A lattice parameter c of 9.41 Å, within 0.01 Å, is targeted for TiO2 (I4_1/amd) by varying the pressure. All runs were made in UPET with PET-OMAD-S. Calculations can be carried out at 0, 2, 4 and 6 GPa only.

A first calculation was made at 0 GPa, giving 9.56 Å. The value so far is too high. Since pressure usually shortens the lattice parameters, the next run uses 4 GPa, which gives 9.42 Å. With this, the tolerance is satisfied and the search was stopped.